**The strain along [1-100] under uniaxial stress at which ZnSnSbAs (R3m) reaches a given density**

To find the strain along [1-100] under uniaxial stress at which ZnSnSbAs (R3m) has a density of 5.73 g/cm³ (within 0.01 g/cm³), calculations were run with PBEsol using the unnamed code. The data set contains runs for -2, -1, 0, +1 and +2 %, and for no other settings.

The search starts at 0 %, where the result is 5.70 g/cm³.

The current value is too low, and stretching a crystal usually lowers its density. The search therefore moves to -2 %, which gives 5.76 g/cm³.

A straight line through the last two runs reaches the target at about -1.0 %. The nearest available setting is -1 %, which gives 5.73 g/cm³.

The result is within the tolerance, so the search stops here.